We look for a crystal with a minimum direct gap of 2.86 eV, allowing 0.08 eV. There are 12 candidates, all crystals that contain indium. The calculations use G0W0@PBE in VASP 6.6.1, one candidate at a time. The structures come from an earlier relaxation with PBEsol.

Known values of the mean atomic mass for all candidates:

| candidate | structure | mean atomic mass (u) |
|---|---|---|
| InBN2 | I-42d | 38 |
| Ga5InAs3P3 | Cm | 65 |
| Ga2InP3 | Imm2 | 58 |
| YSc2InN4 | I-4m2 | 44 |
| Al2InSbAs2 | I-4m2 | 73 |
| GaIn2P3 | I-4m2 | 65 |
| GaIn2P3 | Imm2 | 65 |
| In3AsP2 | I-4m2 | 80 |
| ScInN2 | I-42d | 47 |
| AlGaInSb3 | Cm | 96 |
| GaIn3O6 | R3 | 51 |
| GaInN2 | Cm | 53 |

Earlier results for crystals that contain indium help here. In these, the minimum direct gap is mostly smaller when the mean atomic mass is higher.

Ga2InP3 is calculated first. Its minimum direct gap is 2.07 eV. That is too low. So a crystal with a lower mean atomic mass is next: YSc2InN4, with 44 u. It gives 1.55 eV. The rule of thumb did not hold for YSc2InN4. Its result moved away from the target. The mean atomic mass is not all that counts. The search goes on. Since the value is too low, InBN2 is tried next for its lower mean atomic mass of 38 u. It gives 2.90 eV. So this is the crystal we wanted. It meets 2.86 eV.